# The strain along [110] under uniaxial stress at which Ba2ZrHfO6 (P4/mmm) reaches a given band gap

At what strain along [110] under uniaxial stress does the band gap of Ba2ZrHfO6 (P4/mmm) come to 5.126 eV, within 0.004 eV? This is answered by calculations with HSE06@PBE, carried out in GPAW 26.7.0. Before these calculations, all structures were relaxed with a different method, PBEsol. Within this data set, results can only be looked up at -1.5, -1, -0.5 and 0 %.

The first setting tried is -0.5 %, and the result is 5.156 eV. That is too high, but one result alone does not tell which way to move. So the next run is at -1 %, which gives 5.123 eV. That meets the target: at -1 %, the result is 5.123 eV. The search took two runs. By interpolation between the runs, the setting that gives exactly 5.126 eV is about -0.955 %.